Which of 10 crystals that contain hafnium has a Drude plasma energy of 5.281 eV, within 0.080 eV? The Drude plasma energy is calculated with PBEsol in the unnamed plane-wave code for one candidate at a time.

For each candidate the volume per atom is already known from earlier work of this kind and appears in the table that follows.

| candidate | structure | volume per atom (Å³) |
|---|---|---|
| HfS | NiAs type | 16.5 |
| ScHfAl | P4/nmm | 21.4 |
| HfNb2CN2 | I4/mmm | 11.0 |
| Hf2NbC2N | P3m1 | 11.6 |
| HfTiC | R3m | 14.4 |
| HfCu2Si2 | I4/mmm | 13.9 |
| HfNbC2 | P-6m2 | 12.0 |
| Hf2Al3Pd | R-3m | 16.7 |
| HfMoSi | Fmmm | 15.9 |
| HfMo2 | cubic Laves | 17.5 |

Previous results for crystals that contain hafnium show volume per atom and Drude plasma energy mostly moving in opposite directions, those with a larger volume per atom having a lower Drude plasma energy. This guides the selection.

For HfMoSi, the first candidate, the calculated Drude plasma energy is 3.672 eV. To raise the value, a crystal with a smaller volume per atom is needed. HfNbC2, with 12.0 Å³, gives 4.130 eV. The value falls short of the target, so the search moves to a smaller volume per atom, taking HfNb2CN2 (11.0 Å³). Its result is 8.305 eV. A straight line through the last two results puts the target at a volume per atom of about 11.7 Å³. Among the crystals left, Hf2NbC2N comes nearest, with 11.6 Å³, and it gives 4.822 eV. After four runs, the search closes without a crystal of the required kind. The rule applied throughout, together with the values obtained, points to a volume per atom between 11.0 Å³ and 11.6 Å³, yet no remaining candidate lies in that range. Of the computed crystals, Hf2NbC2N comes nearest, with 4.822 eV.